In this protocol the electron affinity of 12 single layers is calculated one crystal after the other with PBEsol+D3(BJ) in GPAW 26.7.0 until one of them reaches 4.390 eV within 0.100 eV.

For each candidate, the band gap is already known from previous calculations, as the table shows.

\begin{tabular}{lr}
\hline
candidate & band gap (eV) \\
\hline
BAs & 0.744 \\
CdCl2 & 4.021 \\
Ga2NCl & 2.295 \\
Al2NCl & 2.400 \\
CdI2 & 2.383 \\
BeCl2 & 5.787 \\
CdBr2 & 3.346 \\
BiSbTeSe2 & 0.908 \\
In2NCl & 1.181 \\
BN & 4.651 \\
P & 0.505 \\
GaSe & 2.303 \\
\hline
\end{tabular}

Earlier results for single layers show that those with a larger band gap mostly have a smaller electron affinity, and this guides the choice of the next candidate.

As the first candidate we take Ga2NCl. Its electron affinity comes out at 3.464 eV. To raise the value toward the target, a crystal with a smaller band gap is chosen next: BiSbTeSe2, at 0.908 eV, which gives 4.587 eV. From the last two results on a straight line, the target lies at about 1.151 eV in band gap. The run on In2NCl (1.181 eV) gives 4.396 eV. This lies within the tolerance around the target of 4.390 eV, so this crystal is the one sought, found after three runs.